Among 13 crystals of 5 elements, we look for one whose band gap is 5.0 eV, allowing 0.2 eV. Each candidate's band gap is calculated in turn using GLLB-SC in GPAW 26.7.0. The calculations use crystal structures that had already been relaxed with another method, r2SCAN. For each candidate, the mean atomic mass is known in advance, as the following table shows.

| candidate | structure | mean atomic mass (u) |
|---|---|---|
| Mg2ZnCdSe2S2 | Cm | 56.06 |
| Ge2Sn6Te2Se5S | Pm | 96.23 |
| Cd3Pb9Te6Se4S2 | C2/m | 139.48 |
| ZnCu2SnSeS3 | P1 | 60.79 |
| Mg3Zn2CdSe3S3 | P31m | 54.10 |
| Mg3ZnSi2Ge2N8 | P1 | 28.24 |
| Mg3ZnCd2Se3S3 | Cm | 58.02 |
| BaAlBO3F2 | P-62c | 32.64 |
| AlGaIn2AsP3 | Amm2 | 61.77 |
| Cd2Bi2S4IBr | Cm | 97.78 |
| Mg2ZnCdSe2S2 | C2/m | 56.06 |
| ZrHfTiSiO8 | P2 | 39.47 |
| SiGeSn2Se4S4 | C2 | 65.19 |

Within crystals of 5 elements, those with a higher mean atomic mass have in earlier results mostly shown a smaller band gap, so the mean atomic mass serves as a guide when choosing among the candidates.

Beginning with Mg2ZnCdSe2S2 (C2/m), we find a band gap of 1.6 eV. The result is too low, so we pick Mg3ZnSi2Ge2N8, which has a lower mean atomic mass of 28.24 u. Its calculation gives 5.1 eV. This is the crystal we were looking for, so the search ends here after two runs.